In this part I wanted to find out at which share of Al replaced by Y the lattice parameter a of Al2O3 (R-3c) reaches 5.61 Å, within 0.05 Å. To answer this I ran calculations with MACE-MPA-0 in MACE. Runs were possible only at 0, 25, 50, 75 and 100 %, so I had to choose from these values.

I began with a run at 25 %, which gave 5.06 Å. With the value too low and only one point so far, I needed a second run to see the trend. At 50 % I got 5.31 Å. A straight line through the last two runs reaches the target at about 80 %. The nearest setting I could use was 75 %, and it gave 5.58 Å. The run at 75 % gave 5.58 Å, which is close enough to 5.61 Å. In total I needed three runs.